The aim is to find the strain along [0001] under uniaxial stress at which AlInCu2O4 (P-6m2) has a minimum direct gap of 1.20 eV, within 0.01 eV. Each run is a BLYP+D3(BJ) calculation in SIESTA. All calculations start from structures previously relaxed with PBEsol. Calculations are limited to -1, 0, +1 and +2 %.

Run 1, at 0 %: 1.12 eV. This is under the target. A second point is needed to see which way to move, so the next run is at +2 %: 0.98 eV.

From the last two runs, a linear estimate gives roughly -1.1 %. The closest setting that can be used is -1 %. It yields 1.20 eV. This is within the tolerance, and the search ends after three runs.